# Target maximum zone-centre phonon frequency without LO shift in crystals of two elements

Search among 17 crystals of two elements for a maximum zone-centre phonon frequency without LO shift of 80 cm⁻¹ (tolerance 20 cm⁻¹). Each candidate run separately, PET-OMat-S in UPET 0.3.1. Listed below: candidates and mean atomic mass (known beforehand).

| candidate | structure | mean atomic mass (u) |
|---|---|---|
| Mg2Pt | P6_222 | 81.2 |
| GeO2 | C222_1 | 34.9 |
| InNi3 | Pmmm | 72.7 |
| Hf2Ni | antifluorite | 138.6 |
| CuRu | Cmmm | 82.3 |
| LaPb2 | P6/mmm | 184.4 |
| MnTe | zinc blende | 91.3 |
| CuSn | NiAs type | 91.1 |
| Pd3P | I-4 | 87.6 |
| SbAs | P4/mmm | 98.3 |
| ScPt5 | P6/mmm | 170.1 |
| Al3Co | P-6m2 | 35.0 |
| PtP2 | C2/c | 85.7 |
| Pt3Sn | Cu3Au type | 176.0 |
| Si7Sn | P-43m | 39.4 |
| HfFe3 | R-3m | 86.5 |
| MnRu3 | R-3m | 89.5 |

The choice of candidates relies on earlier results for crystals of two elements, in which a higher mean atomic mass has mostly come with a lower maximum zone-centre phonon frequency without LO shift.

Run 1, GeO2: maximum zone-centre phonon frequency without LO shift 1008 cm⁻¹. Too high, so the search moves to a higher mean atomic mass. LaPb2, with 184.4 u, gives 86 cm⁻¹. This crystal fits. No further candidates checked.